## Searching crystals that contain calcium for a target volume per atom

The question is which of 10 crystals that contain calcium reaches a volume per atom of 28.5 Å³, with a tolerance of 0.6 Å³. PBEsol calculations in the unnamed code test one candidate at a time. The mean atomic mass of each candidate is already known:

<table>
<tr><th>candidate</th><th>structure</th><th>mean atomic mass (u)</th></tr>
<tr><td>Ca3Pb</td><td>Cu3Au type</td><td>81.9</td></tr>
<tr><td>CaTiSe3</td><td>cubic perovskite</td><td>65.0</td></tr>
<tr><td>Li2Ca</td><td>cubic Laves</td><td>18.0</td></tr>
<tr><td>Ca2RuO4</td><td>Cmce</td><td>35.0</td></tr>
<tr><td>CaSe</td><td>rock salt</td><td>59.5</td></tr>
<tr><td>Ca3SiO</td><td>Imma</td><td>32.9</td></tr>
<tr><td>CaZrF6</td><td>Fm-3m</td><td>30.7</td></tr>
<tr><td>KCaHfBiO6</td><td>R3m</td><td>56.3</td></tr>
<tr><td>CaMnO3</td><td>cubic perovskite</td><td>28.6</td></tr>
<tr><td>CaSnSe3</td><td>cubic perovskite</td><td>79.1</td></tr>
</table>

The choice rests on earlier results for crystals that contain calcium, in which a higher mean atomic mass mostly comes with a larger volume per atom.

1. First up is KCaHfBiO6, with a result of 14.1 Å³.
2. That is too low, so a crystal with a higher mean atomic mass comes next: Ca3Pb, with 81.9 u. It gives 31.1 Å³.
3. Linear estimate from the last two results: a mean atomic mass of about 78.0 u. The closest remaining candidate is CaSnSe3, at 79.1 u, giving 28.3 Å³.

This crystal meets the target within the tolerance, which ends the search.